This section identifies which of 10 crystals that contain tantalum reaches a density of states near the Fermi level of 0.9 states/eV per atom to within 0.1 states/eV per atom. Each candidate is calculated in turn with revPBE in GPAW. Earlier calculations provide the mean nearest-neighbour distance of each candidate, listed as follows.

```
candidate           mean nearest-neighbour distance (Å)
HfTaCN (P3m1)                                     2.245
TiTaMo2 (Heusler)                                 2.782
TiTa2VC2 (P3m1)                                   2.145
TaGe (zinc blende)                                2.550
TaGe (P6_3/mmc)                                   2.571
TiTaCu2 (Heusler)                                 2.699
Ta2Nb (P-3m1)                                     2.861
TaW3 (Fm-3m)                                      2.789
Ta2VMoC2 (P3m1)                                   2.140
ZrTaCN (P3m1)                                     2.250
```

Earlier results for crystals that contain tantalum show that those with a larger mean nearest-neighbour distance mostly have a higher density of states near the Fermi level. This guides the choice of candidates.

1. As the first candidate, TiTa2VC2 has a density of states near the Fermi level of 0.7 states/eV per atom.
2. Being below the target, the result calls for a larger mean nearest-neighbour distance. The next candidate, ZrTaCN at 2.250 Å, gives 0.2 states/eV per atom.
3. Against the rule of thumb, ZrTaCN leads away from the target, indicating that the mean nearest-neighbour distance alone does not decide the result. We continue the search. To raise the result, we select TiTaMo2, with a larger mean nearest-neighbour distance of 2.782 Å. Its value is 1.3 states/eV per atom.
4. Drawing a straight line through the last two points gives a mean nearest-neighbour distance of about 2.589 Å for the target. TaGe (P6_3/mmc), with 2.571 Å, is the nearest of those left and gives 0.9 states/eV per atom.

This crystal meets the target, and no further candidates are examined.